### Finding the biaxial strain in the (100) plane that gives CuBSe2 (I-42d) a target density

We want the density of CuBSe2 (I-42d) to come to 6.04 g/cm³, give or take 0.01 g/cm³, and we look for the biaxial strain in the (100) plane that does this. Each run is an LDA calculation in VASP. We can only run the calculation at the following settings: -4.5, -3, -1.5 and 0 %.

The first run, at 0 %, gives 5.95 g/cm³. The value so far is too low. Since stretching a crystal usually lowers its density, the next run uses -3 %, which gives 6.13 g/cm³.

Fitting a straight line through the last two results gives about -1.5 %. The next run is at -1.5 %, as close as we can get, and it gives 6.04 g/cm³. This is close enough to 6.04 g/cm³, so the search is complete after three runs.